The search determines the biaxial strain in the (0001) plane at which the mean nearest-neighbour distance of ZrHf2Se6 (P-3m1) reaches 2.6825 Å to within 0.0020 Å, using PBE+D3(BJ) calculations in VASP. Values exist only at -2.4, -1.2, 0, +1.2 and +2.4 %, with no intermediate settings.

A first calculation at 0 % yields 2.6729 Å. The value so far is too low. Since stretching a crystal usually moves its atoms apart, the next run uses +2.4 %, which gives 2.6912 Å. By a straight line through the two latest runs, the target lies at about +1.3 %, so +1.2 % is next, giving 2.6819 Å. This is within the tolerance of the target, and the search ends.